At which pressure does the lattice parameter c of CaIrS2O (Cmcm) come to 7.694 Å, within 0.008 Å? This is answered by MACE-MPA-0+D3(BJ) calculations carried out in MACE. Only 0, 2.5, 5, 7.5 and 10 GPa are supported as settings for new runs.

The calculation at 7.5 GPa yields 7.653 Å. It is known that pressure usually shortens the lattice parameters. With the current value too low, 2.5 GPa was therefore chosen next, and 7.722 Å was obtained.

Linear estimation from the last two runs gives about 4.5 GPa. The run is made at 5 GPa, the closest available, with the result 7.699 Å. This is within the tolerance, and the search ends.